The search looks among 12 crystals that contain tellurium for one with a formation energy of -1.2819 eV/atom, to within 0.0500 eV/atom. Candidates are calculated one after the other with SCAN+rVV10 in VASP. Earlier calculations give the volume per atom of each candidate, as listed below.

```
candidate,structure,volume per atom (Å³)
ScRhTe,half-Heusler,20.11
In3AgSb2Te2,P-4m2,33.82
GaGeTe3,P-31m,29.86
In2Bi2Te3S3,Pm,28.73
HgTe,wurtzite,33.83
Bi4Te4SeS,P2/m,32.08
InBiTeS2,Pm,26.96
Bi4Te4SO,P2/m,29.45
Mg2TeS,Cm,27.31
Be2TeSe,I-42d,19.57
Sb2Te5,C2/m,35.46
CrTe2,CdI2 type,25.77
```

For crystals that contain tellurium, earlier results suggest that the formation energy is mostly higher where the volume per atom is larger. The choice of candidates follows this trend. The calculation for HgTe, the first candidate, gives -0.1344 eV/atom. Too high, so ScRhTe is tried next, with a smaller volume per atom of 20.11 Å³. Its result is -1.2518 eV/atom. This crystal is the one that was looked for, so the search ends after two runs.